The question is which of 13 crystals that contain potassium reaches a band gap of 1.92 eV, to within 0.20 eV. Each candidate is calculated in turn using PBE in FLEUR MaX-R8.1. All structures used here had first been relaxed with PBEsol.

For every candidate, the mean atomic mass is known beforehand, as shown below.

```
candidate	mean atomic mass (u)
K4CdAs2 (R-3m)	60
K2CuPCl6 (Fm-3m)	39
K2Ag2TeSe (P4mm)	83
KTiPI (R3m)	61
K3Sb (Fm-3m)	60
KNa2CuO2 (I4mm)	30
KLaTi2O6 (Amm2)	37
Rb2KGaF6 (Fm-3m)	39
KIn9Co2 (P6/mmm)	99
K3Au3Sb2 (R-3m)	119
K5AgSe3 (P-62m)	60
K2MgH2F2 (I4/mmm)	20
KTi2BiO6 (P4/mmm)	44
```

Earlier results for crystals that contain potassium show that those with a higher mean atomic mass mostly have a smaller band gap. This was used to guide the choice of the next candidate.

The first candidate is K2Ag2TeSe, and its band gap comes out as 0.63 eV. Since the value is too low, the next candidate is KTiPI, with a lower mean atomic mass of 61 u. Its result is 0.00 eV. KTiPI moves the result away from the target instead of closer, so other factors besides the mean atomic mass matter. The search goes on. Since the value is too low, the next candidate is KLaTi2O6, with a lower mean atomic mass of 37 u. Its result is 1.93 eV. This is within the tolerance, and the search ended after three runs with this crystal.